Determination of the pressure that gives TaSO (Pmn2_1) a specified lattice parameter b

Calculations with PBEsol in GPAW 26.7.0 are used to find the pressure that brings the lattice parameter b of TaSO (Pmn2_1) to 5.634 Å within 0.002 Å. Only the following settings can be evaluated: 0, 1.5, 3 and 6 GPa.

The search begins at 0 GPa, which gives 5.643 Å. At this stage the result is too high. It is known that pressure usually shortens the lattice parameters. The search therefore moves to 1.5 GPa, where the value is 5.634 Å. The result is close enough to the target, and the search stops after two runs.